This section looks for a crystal among 14 crystals of space group Pmmm whose shear modulus is 88.15 GPa, give or take 4.00 GPa. Candidates are calculated one by one with PET-OMat-S in UPET. For reference, the following table lists the mean nearest-neighbour distance of each candidate, taken from earlier calculations.

| candidate | mean nearest-neighbour distance (Å) |
|---|---|
| TaCoNiRu | 2.6404 |
| Ti2AlCu | 2.6152 |
| MnFe2Co | 2.4921 |
| Hf2TiNbSi4 | 2.6275 |
| HfAlB4 | 1.9837 |
| Ti2TaNbAl12 | 2.7194 |
| Ta3WO8 | 2.0181 |
| AlFePtRh | 2.6414 |
| MnFe2Ni | 2.4857 |
| TiTaAl2 | 2.8235 |
| Ti2AlSb | 2.8313 |
| NiRhRu2 | 2.5551 |
| HfNbVIrO8 | 2.0085 |
| LiLaCdP2 | 2.6494 |

Earlier results for crystals of space group Pmmm show that those with a larger mean nearest-neighbour distance mostly have a lower shear modulus, which helps guide the choice here.

The search opens with MnFe2Ni, and its shear modulus is 75.07 GPa. Since the result is below the target, the next candidate should have a smaller mean nearest-neighbour distance. We pick Ta3WO8 (2.0181 Å), which gives 79.04 GPa. The value falls short, so we move to HfAlB4, with a smaller mean nearest-neighbour distance of 1.9837 Å, and obtain 137.52 GPa. Since the result is above the target, the next candidate should have a larger mean nearest-neighbour distance. We pick HfNbVIrO8 (2.0085 Å), which gives 85.74 GPa. It therefore matches the target of 88.15 GPa, and the search is complete.